## Finding the share of Se replaced by Te that gives ZrTiSe4 (single layer) the lattice parameter b we want

The question here is simple: which share of Se replaced by Te gives ZrTiSe4 (single layer) a lattice parameter b of 6.36 Å, to within 0.02 Å? We answer it step by step with PBE calculations in GPAW. Only the following settings are available for the runs: 0, 37.5, 62.5, 87.5 and 100 %.

Starting at 100 %, we obtain 6.73 Å. Our first run sat at one end of the range of settings, and the value it gave was too high. The only way forward is towards the other end, so we try 87.5 % next and obtain 6.64 Å.

If we draw a straight line through the last two results, it meets the target at roughly 49 %. We therefore run at 37.5 %, the closest available setting, and get 6.47 Å. A straight line through the last two runs reaches the target at about 5 %. The nearest setting available is 0 %, which gives 6.35 Å. This lies within the tolerance, so the search is finished after four runs.